### Screening point defects in crystals that contain gallium for a chosen maximum gap near the Fermi level

Which of 9 point defects in crystals that contain gallium has a maximum gap near the Fermi level of 0.60 eV, within 0.08 eV? We calculate the maximum gap near the Fermi level one candidate at a time with r2SCAN in the unnamed code. Here is the distance to the site's neighbours of each candidate, taken from earlier calculations.

| candidate | crystal structure | defect | mean distance to neighbours (Å) |
|---|---|---|---|
| GaP | zinc blende | 3.7% Se | 2.54 |
| AlGa2N3 | P6_3mc | Si-doped, cell of 48 atoms | 1.78 |
| Ga2SbAs | P-4m2 | Al-doped, cell of 32 atoms | 2.56 |
| SrAlGaS4 | P4/nbm | Hg-doped, cell of 28 atoms | 2.50 |
| Ga6Sb2AsP3 | C2 | Cd-doped, cell of 36 atoms | 2.62 |
| TaGaO4 | P2/c | Se-doped, cell of 24 atoms | 2.39 |
| Ga2Te3 | I4_1md | Si-doped, cell of 30 atoms | 2.61 |
| Al2GaInSbAs3 | P1 | 25% Ge | 2.47 |
| ScGaCu2O4 | P-3m1 | Cd-doped, cell of 32 atoms | 2.24 |

Earlier results show a trend for point defects in crystals that contain gallium. A larger distance to the site's neighbours usually comes with a smaller maximum gap near the Fermi level. We choose candidates with this in mind.

For Si-doped AlGa2N3, the first candidate, the maximum gap near the Fermi level is 2.76 eV.

Above target. Se-doped TaGaO4 has a larger distance to the site's neighbours, 2.39 Å, and gives 2.29 eV.

The value is above the target. We move to a larger distance to the site's neighbours and try Cd-doped Ga6Sb2AsP3 (2.62 Å), which gives 0.65 eV.

This crystal is the one we were looking for.